Using MACE with MACE-MPA-0, we searched for the biaxial strain in the (001) plane that brought the volume per atom of Sr3Ti2SnO9 (Cmmm) to 13.188 Å³, within a tolerance of 0.020 Å³. Only the settings 0, +0.8, +1.6 and +2.4 % were available for the calculations.

We started at 0 % and obtained 12.750 Å³.
The next step followed from the fact that stretching a crystal usually gives it more volume. Given that the value so far was too low, +1.6 % was evaluated and produced 13.034 Å³.
A straight line through the last two runs reached the target at about +2.47 %. The nearest available setting, +2.4 %, gave 13.181 Å³.
With this value within the tolerance, the search ended.